Search for a target band gap among crystals of space group P2_1/c

The aim was to find which of 12 crystals of space group P2_1/c has a band gap of 2.924 eV, within 0.080 eV. Candidates were calculated one after another using HSE06@PBE in GPAW. Before these calculations, the structures were relaxed with PBE, which is a different method. Each candidate is listed below with its known mean atomic mass.

| candidate | mean atomic mass (u) |
|---|---|
| Na2ZnS2 | 35.1 |
| SnPTe3 | 106.5 |
| SnPO3 | 39.5 |
| Na2ZnTe2 | 73.3 |
| Ca2Bi2O5 | 64.2 |
| Na2ZnSe2 | 53.9 |
| MgBeS4 | 26.9 |
| BaPSe3 | 81.0 |
| Na2ZnO2 | 28.7 |
| GePSe3 | 68.1 |
| HfS2 | 80.9 |
| Y2ZrHgO6 | 56.6 |

For crystals of space group P2_1/c, earlier results indicate that the band gap is mostly smaller where the mean atomic mass is higher. The choice of candidates follows this trend. The first calculation, for Y2ZrHgO6, gave 3.863 eV. The last result exceeded the target. We therefore moved to a higher mean atomic mass and calculated HfS2 (80.9 u), obtaining 1.854 eV. A linear estimate from the last two results places the target near a mean atomic mass of 68.0 u. The closest remaining candidate is GePSe3 (68.1 u), which gave 2.192 eV. The value was too low. The next candidate, Ca2Bi2O5, has a lower mean atomic mass of 64.2 u, and it gave 2.962 eV. It is therefore the crystal that was looked for. The search required four runs.